The question is which of 9 crystals that contain thallium has a bulk modulus of 46.60 GPa, within 1.00 GPa. We calculate the bulk modulus with PET-MAD-S 1.6 in UPET 0.3.1, one candidate at a time. Each candidate's formation energy is already known from earlier calculations, and the table shows them.

```
candidate          formation energy (eV/atom)
LiIn2TlC2 (P-6m2)                      0.3145
NaIn2TlC2 (P-6m2)                      0.7585
Ga2Tl2SeS3 (Pm)                       -0.4505
KIn2TlC2 (P-6m2)                       0.7458
KTlCl2 (P-3m1)                        -1.7075
TlCl (rock salt)                      -1.1933
CsTiTlCl6 (P3m1)                      -1.8870
TlGeI3 (Cmcm)                         -0.6323
CsTlBrF (P4mm)                        -1.9399
```

The choice is guided by earlier results for crystals that contain thallium, in which a higher formation energy mostly came with a higher bulk modulus.

So we try KTlCl2 first, and the bulk modulus is 19.43 GPa. The value is below the target, so we move to LiIn2TlC2, with its higher formation energy of 0.3145 eV/atom. It gives 33.28 GPa. Too low. We go to a higher formation energy and take NaIn2TlC2, whose formation energy is 0.7585 eV/atom. That gives 46.13 GPa. This is close enough to the target of 46.60 GPa, so the search can stop with this crystal.